For GaAs (wurtzite), the thickness of a film with (10-10) faces is varied until the ionisation energy is within 0.010 eV of 4.939 eV. All runs use PBEsol in GPAW. No runs are provided outside the set 3.5, 6.9, 10.4 and 13.9 Å.

Run 1: 3.5 Å, result 5.318 eV.

After the first run, at a boundary setting, the value exceeded the target. The search continues on the one remaining side with 6.9 Å, which yields 5.004 eV.

Continuing in the same direction, the run at 10.4 Å gives 4.935 eV.

This is within the tolerance, and the search ends.